**Finding the biaxial strain in the (001) plane that gives FeF2 (rutile) a target minimum direct gap**

This workflow searches for the biaxial strain in the (001) plane that brings the minimum direct gap of FeF2 (rutile) to 0.492 eV (tolerance 0.008 eV). Each run is a PBE+D2 calculation in Quantum ESPRESSO. Structural relaxation was carried out separately, using r2SCAN, before the properties were calculated. Calculations can be carried out only at -1, 0, +1 and +2 %, so any answer is restricted to these settings.

The search begins with a run at +1 %. The result is 0.437 eV.
The result falls short of the target. To establish the direction, a further run is made at −1 %, returning 0.542 eV.
The last two runs, joined by a straight line, point to about 0.0 %. Running at the nearest available setting, 0 %, gives 0.496 eV.
The result is close enough to 0.492 eV, and the search stops here after three runs.